### Tuning the lattice parameter c of Co2NiPdPt2 (C2/m) by varying the pressure

The aim of this part was to find the pressure at which the lattice parameter c of Co2NiPdPt2 (C2/m) reached 5.2284 Å, within 0.0020 Å. To answer this, calculations were run with SevenNet-0 in SevenNet 0.13.0. For this question, the available settings were 0, 1.5, 3 and 6 GPa, and each run used one of these values.

I started at 0 GPa, which gave 5.2741 Å. At this point the value was too high. From physics, pressure usually shortens the lattice parameters. Following this, 1.5 GPa was run next and gave 5.2623 Å. A straight line through the last two runs reached the target at about 5.8 GPa. The nearest available setting was 6 GPa, which gave 5.2293 Å. This was within the tolerance of the target, so the search ended.